# Locating a crystal of required density among crystals of space group Amm2

Problem: from 10 crystals of space group Amm2, find a crystal with a density of 2.953 g/cm³ (tolerance 0.200 g/cm³). The density is computed with PBEsol in Quantum ESPRESSO 7.5 for one candidate at a time. The mean atomic mass of each candidate is known beforehand. The values are:

| candidate | mean atomic mass (u) |
|---|---|
| Al4PN3 | 22.6 |
| ZrHf2Ti5N4 | 62.0 |
| CsNbS3 | 64.4 |
| TiSi3C4 | 22.5 |
| Ta3CN2 | 97.1 |
| Al3InP4 | 40.0 |
| Al4AsP3 | 34.5 |
| KNbS3 | 45.6 |
| RbNbS3 | 54.9 |
| ScBP2 | 29.4 |

For crystals of space group Amm2, earlier results indicate that a higher mean atomic mass mostly goes with a higher density. The search uses this relation.

First, Al4AsP3 is calculated, with a density of 2.724 g/cm³. Since the value falls short of the target, we turn to a crystal with a higher mean atomic mass, Al3InP4 (40.0 u). Its result is 3.079 g/cm³. The search ends here after two runs: this crystal meets the target.